### Locating a target value of band gap among crystals of space group R-3m

This section describes a search among 9 crystals of space group R-3m for a band gap of 1.814 eV (tolerance 0.200 eV). Candidates were calculated sequentially with G0W0@PBE in VASP 6.6.1. Prior to these calculations, the geometries were optimised with PBEsol.

The mean atomic mass of each candidate is already known and is listed below.

```
candidate  mean atomic mass (u)
NaClF2                     24.1
ZrHfO4                     55.6
Ge2TeSe                    88.0
TiCdN2                     47.1
K4HgP2                     59.8
GaAlN2                     31.2
LiAgCl2                    46.4
RbBiS2                     89.6
GaInN2                     53.1
```

Among crystals of space group R-3m, a higher mean atomic mass has in earlier results mostly gone with a smaller band gap. The selection of candidates was guided accordingly.

Starting with LiAgCl2, the calculated band gap is 4.386 eV. The value lies above the target. The next candidate, K4HgP2, has a higher mean atomic mass of 59.8 u and yields 1.882 eV. This crystal is therefore the one sought, and the search ends here.